# The biaxial strain in the (100) plane that gives VO2 (I4/mmm) a chosen in-plane stress

We seek the biaxial strain in the (100) plane for which the in-plane stress of VO2 (I4/mmm) equals 0.12 GPa within 0.03 GPa. The calculations are done with r2SCAN using VASP 6.6.1. Only the settings -1, -0.5, +0.5 and +1 % were available for the runs.

At −1 %, the calculation yields −0.30 GPa. The value obtained so far is too low. Since more stretching needs more tensile stress, the search moves to −0.5 %. This run gives −0.14 GPa. A straight line through the last two runs reaches the target at about +0.31 %. The nearest available setting is +0.5 %. It gives 0.13 GPa. The tolerance is met, and the search stops after three runs.